The question was what share of O replaced by S brings the formation energy of Li2CO3 (C2/c) to -0.93 eV/atom, give or take 0.07 eV/atom. I searched for the answer with PBEsol in Quantum ESPRESSO. Of all the settings, only 0, 16.7, 66.7, 83.3 and 100 % are open to me for runs.

I began with 100 %, which gave -0.51 eV/atom. The value from my first run was too high, and that run had used the last setting available in that direction. That left one side only, so I tried 83.3 % and got -0.73 eV/atom. A straight line through the last two runs reaches the target at about 68 %. The nearest setting I could use was 66.7 %, and it gave -0.96 eV/atom. Close enough to the target, so I stopped here.